**Target lattice parameter c among crystals of space group Pna2_1 that contain nitrogen**

Target: a lattice parameter c of 5.081 Å, within 0.020 Å, among 10 crystals of space group Pna2_1 that contain nitrogen. Each candidate is calculated in turn with PBE in Quantum ESPRESSO 7.5. Each candidate's mean atomic mass is already available, as listed below.

```
candidate  mean atomic mass (u)
ZnSiN2                     30.4
ZnGeN2                     41.5
MgGeN2                     31.2
ScInN2                     46.9
InAlN2                     42.5
ScAlN2                     25.0
MgSiN2                     20.1
MnSiN2                     27.8
ScBN2                      20.9
ScGaN2                     35.7
```

Earlier results for crystals of space group Pna2_1 that contain nitrogen show that those with a higher mean atomic mass mostly have a larger lattice parameter c, which guides the choice. The first candidate is MgSiN2, with a lattice parameter c of 5.031 Å. This is too low, so a crystal with a higher mean atomic mass is next: ScBN2, at 20.9 u. It gives 4.632 Å. The result for ScBN2 runs against the rule of thumb and away from the target, showing that more than the mean atomic mass counts. The search goes on. Since the value falls short of the target, ZnGeN2 follows, with a higher mean atomic mass (41.5 u) and a result of 5.246 Å. Linear estimation from the last two results suggests a mean atomic mass near 36.0 u. Among the remaining crystals, ScGaN2 with 35.7 u is closest and gives 5.226 Å. The result is too high. Next is ZnSiN2, whose mean atomic mass is lower (30.4 u), giving 5.070 Å. The result is within tolerance, and the search ends with this crystal after five runs.